Screening films with (110) faces for a crystal with a given electron affinity

Using r2SCAN in VASP, we compute the electron affinity of 9 films with (110) faces one by one until a candidate reaches 1.6 eV within 0.1 eV. The geometries stem from an earlier relaxation at the PBEsol level. The table below gives the band gap of every candidate from earlier calculations.

```
candidate,crystal structure,film,band gap (eV)
ZrSiSO3(110),–,"9 Å, S at the surface",2.466
SiGe(110),zinc blende,"7.9 Å, H-capped",1.485
Sn4Pb2Te3Se3(110),P2/m,7.6 Å,0.683
YbH2(110),Pnma,7.4 Å,3.257
TiSnS4(110),–,"8 Å, S at the surface",0.859
KF(110),rock salt,9.4 Å,5.524
GaAs(110),zinc blende,22.0 Å,1.132
AlAs(110),zinc blende,10.0 Å,1.069
PbS(110),rock salt,12.5 Å,1.321
```

The choice of candidates follows a trend seen in earlier results for films with (110) faces. In these, a larger band gap usually comes with a smaller electron affinity. The search begins with Sn4Pb2Te3Se3(110), which yields 4.3 eV. Since the result is too high, the next candidate has a larger band gap. YbH2(110) (3.257 eV) gives 1.6 eV. This crystal fulfils the criterion, which concludes the search.